### Tuning the lattice parameter a of RuPbBi2O6 (Pmm2) by pressure

The aim is to find the pressure that brings the lattice parameter a of RuPbBi2O6 (Pmm2) to 3.945 Å, to within 0.010 Å. Each run is a calculation with r2SCAN in the unnamed code. Calculations are available only at 0, 4, 8 and 12 GPa.

At 0 GPa, the first calculation gives 3.979 Å. The value found up to this point is too high. Pressure usually shortens the lattice parameters, so the search moves to 8 GPa, where the result is 3.780 Å. With the target between the results at 0 GPa and 8 GPa, 4 GPa is chosen next, between the two. It yields 3.922 Å. The search ends without a match. Between 0 GPa and 4 GPa, two adjacent settings, the result crosses the target of 3.945 Å, although neither comes within the tolerance. Of the two, 4 GPa comes closest with 3.922 Å. Interpolating linearly gives a setting of about 2.4 GPa.